The question here is at which pressure the volume per atom of HfSn2S6 (C2/m) reaches 20.32 Å³, within 0.10 Å³. We answer it with PBE+D3(BJ) calculations in GPAW 26.7.0. Calculations are possible at 0, 1.5, 3, 4.5 and 6 GPa, and at no other settings.

Our first setting is 0 GPa, which gives 22.42 Å³.

The current result is too high. It is known that pressure lowers the volume per atom, so the search continues with 3 GPa. This gives 20.81 Å³.

Drawing a straight line through the last two points puts the target near 3.9 GPa. We run at 4.5 GPa, the closest setting we can use, and get 20.28 Å³.

Since the value is within the tolerance, the workflow stops at this point.